At which biaxial strain in the (100) plane does the mean nearest-neighbour distance of Ba4ZrTiSn2O12 (I4/mmm) reach 2.203 Å, within 0.001 Å? We answer this with PBEsol calculations in SIESTA. We can only run the calculation at the following settings: -1, 0, +1 and +2 %.

We start at +1 % and obtain 2.211 Å. At this point the value is too high. Recall that stretching a crystal usually moves its atoms apart. Following this, we move to 0 %, which gives 2.203 Å. That is within the tolerance, and the search ends here.